I wanted to find the pressure at which CaF2 (fluorite) has a volume per atom of 11.0 Å³, give or take 0.1 Å³, and used LDA in SIESTA 5.4.2 to get there. For this I'm restricted to runs at 0, 5, 10 and 20 GPa.

At 0 GPa the first calculation gives 12.7 Å³.

The current value is too high. I went to 10 GPa because pressure lowers the volume per atom, and that run returned 11.7 Å³.

The straight line through the last two results hits the target around 17.0 GPa. The closest setting is 20 GPa, and that gives 11.0 Å³.

Since this is within the tolerance, I ended the search here.